The biaxial strain in the (001) plane at which the strain normal to the plane of HfTi3Si4 (Pm) equals 1.694 %, to within 0.200 %, is found by calculations in VASP with r2SCAN. Admissible settings: -2, -1, +1 and +2 %. No intermediate values can be computed.

Starting at −1 % gives 0.852 %. The current result is too low. It is known that a crystal that is stretched in a plane usually gets thinner across it. The search therefore moves to −2 %, which yields 1.779 %. The result lies within the tolerance, and the search stops here, after two runs. Interpolation between the runs gives about −1.91 % for exactly 1.694 %.